Screening of crystals that contain cadmium for a chosen maximum zone-centre phonon frequency without LO shift

Among 15 crystals that contain cadmium, I searched for one whose maximum zone-centre phonon frequency without LO shift is 280.54 cm⁻¹ to within 20.00 cm⁻¹. Each candidate was calculated separately with MACE-MPA-0 in MACE.

The table below gives the volume per atom of each candidate, taken from earlier calculations.

| candidate | structure | volume per atom (Å³) |
|---|---|---|
| Zn2CdTe2Se | Cm | 29.74 |
| Zn4CdCoAu2 | R-3m | 15.52 |
| Mg6CdTe5Se2 | R3m | 32.55 |
| CdSiAs2 | I-42d | 24.80 |
| Cd3CuO4 | C2/m | 12.79 |
| CdFeCo2 | P4/mmm | 13.54 |
| Mn4CdO8 | C2/m | 13.24 |
| CdNi2O4 | spinel | 11.33 |
| Mg2ZnCdO4 | Amm2 | 14.01 |
| Cd6SeS5 | P3m1 | 26.92 |
| GaCd2CuTe4 | Cm | 32.59 |
| MnCdGeO4 | Imma | 12.66 |
| CdPtRhBi | F-43m | 19.29 |
| CdHg4TeS4 | R3m | 28.84 |
| TiCdN2 | I-42d | 14.11 |

Earlier results for crystals that contain cadmium link the two properties: a larger volume per atom mostly means a lower maximum zone-centre phonon frequency without LO shift. I pick the candidate accordingly.

I started with TiCdN2 and obtained 747.09 cm⁻¹. The result is above the target. Next came GaCd2CuTe4, with a larger volume per atom of 32.59 Å³, which gave 180.87 cm⁻¹. A straight line through the last two results puts the target at a volume per atom of about 29.34 Å³. Of the remaining candidates, Zn2CdTe2Se comes nearest (29.74 Å³), and it gave 191.41 cm⁻¹. The result is below the target. Next came Cd6SeS5, with a smaller volume per atom of 26.92 Å³, which gave 272.42 cm⁻¹. This is the crystal the search was meant to find, and no further candidates need checking.